This entry seeks the share of Co replaced by Pt at which FeCo2Ni (R3m) has a lattice parameter c of 26.1779 Å. A deviation of 0.0700 Å is accepted. The runs use PBE in VASP. Runs are available only at the following settings: 0, 25, 50, 75 and 100 %.

Run one is at 75 %. It gives 25.7292 Å.
This is too low. One run does not show which way to go. A second run at 100 % gives 26.1681 Å.
This value counts as a match for the target of 26.1779 Å. The search ends here.